# A search over the pressure for a given density of Si3Ge (P2_1/m)

The exercise asked at which pressure the density of Si3Ge (P2_1/m) reached 3.237 g/cm³, within 0.008 g/cm³. Calculations with PET-OMat-S in UPET were used to answer it. The available settings were 0, 1.5, 3 and 4.5 GPa, and no calculations were made between or beyond them.

At 0 GPa, the first calculation gave 3.080 g/cm³. Given a value that was too low, and given that pressure raises the density, the search moved to 3 GPa. The calculation returned 3.190 g/cm³. According to a straight line through the two latest points, the target lay near 4.3 GPa. A run at 4.5 GPa, as close to this as possible, gave 3.240 g/cm³. The value was within the tolerance of the target, which ended the search.

Each of the runs above appears in the table below, listed in the order of calculation.

| pressure (GPa) | density (g/cm³) |
|---|---|
| 0 | 3.080 |
| 3 | 3.190 |
| 4.5 | 3.240 |